Among 13 crystals that contain silicon, a crystal with a mean nearest-neighbour distance of 1.88 Å, within 0.03 Å, is sought. Calculations with MACE-MPA-0 in MACE 0.3.16 are carried out for one candidate after another. The mean atomic mass of each candidate is already known and is listed below.

| candidate | structure | mean atomic mass (u) |
|---|---|---|
| LaSiB12 | P4/mmm | 21 |
| Si2Sn | I-4m2 | 58 |
| Ag3Pt3Si2 | Pmmm | 121 |
| Ta3Ni2Si | Fd-3m | 115 |
| IrMoSi | half-Heusler | 105 |
| Hf4Ni4Si3Ge | P-43m | 92 |
| VCo2NiSi2 | Pmn2_1 | 47 |
| Si4Sn5Pb7 | P3m1 | 135 |
| Ta2SiC | Pmm2 | 100 |
| Sc2GaInSiO8 | Cm | 33 |
| TiRuSi4 | R-3m | 44 |
| Ni2PdPtSi4 | Pm | 66 |
| SrMnSi2 | I4/mmm | 50 |

Among crystals that contain silicon, a higher mean atomic mass has mostly been found together with a larger mean nearest-neighbour distance in earlier results, and the selection was guided accordingly. First, Ta3Ni2Si is calculated, giving a mean nearest-neighbour distance of 2.54 Å. With the result too high, LaSiB12 is taken next, as its mean atomic mass of 21 u is lower. It gives 1.87 Å. The target of 1.88 Å is matched within the tolerance by this crystal, and the search was closed after two runs.